Ga5As4P (Imm2): finding the biaxial strain in the (001) plane that gives a chosen band gap

Using r2SCAN in VASP, I searched for the biaxial strain in the (001) plane that brings the band gap of Ga5As4P (Imm2) to 1.25 eV, within 0.03 eV. The settings are limited to -1.5, 0, +1.5 and +3 %, so any run has to use one of them.

I began with a run at +3 % and got 0.73 eV. The first run, made at the limit of the available settings, produced a value that was too low. All remaining candidates therefore lay on one side of it, and of these I took 0 %, which gave 1.18 eV. Closer, but not yet there. Going further, to -1.5 %, gave 1.25 eV. Since this lies within the tolerance, no further runs were needed. The search took three runs in total.